This search runs through 12 films that contain tellurium, one calculation at a time, until one has an electron affinity of 3.22 eV, within 0.05 eV. All calculations use HSE06 in VASP. These calculations start from structures that had already been relaxed, using PBEsol rather than the method applied here.

The table below gives the band gap for each candidate, taken from earlier calculations.

| candidate | crystal structure | film | band gap (eV) |
|---|---|---|---|
| Ag2Te(001) | P2_1/c | 3.8 Å | 0.5 |
| BaAl2Te4(100) | I422 | 16.9 Å | 2.4 |
| LiSbTe2(100) | P-42_1m | 7.3 Å | 1.3 |
| Zn2TeSe(11-20) | P3m1 | 6.2 Å | 3.0 |
| KNaLi2Te2(110) | Pmma | 9.3 Å | 2.8 |
| Hg2TeSe(010) | Pmc2_1 | 7.7 Å | 1.1 |
| LiScTe2(11-20) | R3m | 4.6 Å | 2.6 |
| Pb3TeSe2(010) | P2_1/m | 4.4 Å | 1.9 |
| ZnTe(10-10) | – | 11 Å, Te at the surface | 2.6 |
| HgTe(100) | zinc blende | 11.5 Å | 1.0 |
| Zn3TeS2(10-10) | – | 10 Å, Te at the surface | 1.8 |
| Sc2GeTe4(100) | I-4m2 | 14.6 Å | 1.1 |

Previous results for films that contain tellurium point to a pattern. Those with a larger band gap tend to have a smaller electron affinity, and this pattern steers the search. The first candidate is KNaLi2Te2(110), whose electron affinity comes out at 1.98 eV. The result is below the target. Turning to a crystal with a smaller band gap, we pick Hg2TeSe(010) (1.1 eV) and get 4.25 eV. Joining the last two results with a straight line points to a band gap near 1.9 eV. The closest remaining candidate is Pb3TeSe2(010), at 1.9 eV, which yields 3.22 eV. This is close enough to the target of 3.22 eV, so this crystal is the one the search was looking for, found after three runs.